Target: a mean nearest-neighbour distance of 2.4117 Å for Al3GaInP5 (Imm2), within 0.0030 Å, reached by adjusting the biaxial strain in the (010) plane. Method: GFN1-xTB, in tblite. We can perform runs at -2.4, -1.2, 0, +1.2 and +2.4 %, but at no other settings.

At 0 %, the starting point, the calculation gives 2.4263 Å.

So far the result is too high. It is known that stretching a crystal usually moves its atoms apart. The search therefore continues with −1.2 %, and the calculation returns 2.4115 Å.

The deviation from the target is now within the tolerance. The search therefore ends after two runs.

If the runs are interpolated, the setting for exactly 2.4117 Å comes out at roughly −1.18 %.